From a set of 17 crystals that contain zinc, a crystal with an elastic constant C33 of 121.41 GPa is sought, with a tolerance of 10.00 GPa. The elastic constant C33 is computed for one candidate at a time using SevenNet-0 in SevenNet 0.13.0.

The formation energy of each candidate is known from earlier calculations and is listed below.

| candidate | formation energy (eV/atom) |
|---|---|
| ZnCd4Te4Se (R3m) | -0.50 |
| MgZn5Cd2S8 (P3m1) | -0.82 |
| ZnCu2SiO4 (P-3m1) | -1.06 |
| ZnCdO2 (P3m1) | -1.21 |
| Zn2InAgSe4 (I-42m) | -0.56 |
| ScZnGaC2 (P-4m2) | 0.35 |
| ZnAlPb (P4mm) | 0.15 |
| Zn2Hg2SeS3 (P3m1) | -0.44 |
| Mg6ZnSn (P4/mmm) | -0.07 |
| CaZn5O6 (R3) | -1.69 |
| Zn2CdHgS4 (P3m1) | -0.56 |
| MgZn2CdS4 (P3m1) | -0.90 |
| ZnInNiSn (P3m1) | -0.17 |
| Zn3CdHgS5 (R3m) | -0.61 |
| Zn2Al3InO8 (R-3m) | -2.33 |
| TaMnZnAl9 (P-6m2) | -0.11 |
| Zn4SnO5 (R3m) | -1.34 |

Previous calculations on crystals that contain zinc show a tendency for the elastic constant C33 to be lower when the formation energy is higher. This tendency informs the choice of the next candidate.

The first candidate is ZnAlPb, whose elastic constant C33 comes out as 58.61 GPa. As the result is too low, a candidate with a lower formation energy is taken next. For ZnInNiSn (-0.17 eV/atom), the calculation gives 124.12 GPa. The value agrees with the target of 121.41 GPa within the tolerance, so this crystal is the one being looked for.